## Finding the pressure for a target density in AlGaIn2S6 (P-6m2)

The goal is the pressure at which AlGaIn2S6 (P-6m2) has a density of 4.19 g/cm³, to within 0.01 g/cm³. Runs use r2SCAN in VASP. Runs are only possible at the settings 0, 0.5, 1, 1.5 and 2 GPa.

The first run, at 0 GPa, gives 4.12 g/cm³.
The value so far is too low. Since pressure raises the density, the next setting is 1 GPa, which gives 4.17 g/cm³.
From a linear estimate the target lies at about 1.40 GPa. Running at the nearest setting, 1.5 GPa, yields 4.19 g/cm³.
This meets the target of 4.19 g/cm³ within tolerance, and the search ends after three runs in total.